Our aim was to identify, among 11 crystals of space group R3m, a crystal with a minimum direct gap of 1.99 eV to within 0.10 eV. Each candidate's minimum direct gap was calculated in turn with r2SCAN in VASP. Structural relaxation had already been carried out with LDA before these values were calculated.

The mean atomic mass of every candidate is already known and is listed in the table below.

| candidate | mean atomic mass (u) |
|---|---|
| ZnCdTe2 | 108.25 |
| AlGa4As3P2 | 59.26 |
| MgGaInO4 | 38.98 |
| MgZnO2 | 30.42 |
| MgHgSe2 | 95.71 |
| AlGaIn2As4 | 78.25 |
| Pb3AsPO8 | 65.81 |
| MgZn3CdS5 | 49.32 |
| Mg2SeS | 39.91 |
| MgCdSe2 | 73.66 |
| MgZnSe2 | 61.91 |

Within crystals of space group R3m, earlier results show the mean atomic mass and the minimum direct gap moving in opposite directions for the most part, with a higher mean atomic mass mostly meaning a smaller minimum direct gap, and this informed the order of the search.

A first calculation, for Pb3AsPO8, yielded a minimum direct gap of 3.79 eV. Since the value lay above the target, the next candidate was MgHgSe2, which has a higher mean atomic mass of 95.71 u, and its calculation returned 0.72 eV. From a linear estimate based on the last two results we expected the target near a mean atomic mass of 83.34 u, so we took AlGaIn2As4, the closest remaining candidate at 78.25 u, and obtained 0.49 eV. Contrary to the trend we had relied on, AlGaIn2As4 moved the result away from the target, which tells us that more than the mean atomic mass is at work. We went on with the search. With the value below the target, we moved to MgCdSe2, whose mean atomic mass of 73.66 u is lower, and found 2.02 eV. The search therefore stopped with this crystal as the one being looked for.